Finding the pressure that gives LiZnAs (half-Heusler) a chosen minimum optical phonon frequency

The minimum optical phonon frequency of LiZnAs (half-Heusler) is to be brought to 183 cm⁻¹, within 1 cm⁻¹, by choosing the pressure. PBEsol calculations in Quantum ESPRESSO are used. Calculations are available only at 0, 1.5, 3, 4.5 and 6 GPa.

A first calculation at 3 GPa yields 198 cm⁻¹. The result is too high. A second run at 0 GPa shows the direction. It gives 184 cm⁻¹. The value is within the tolerance of the target, so the search stopped.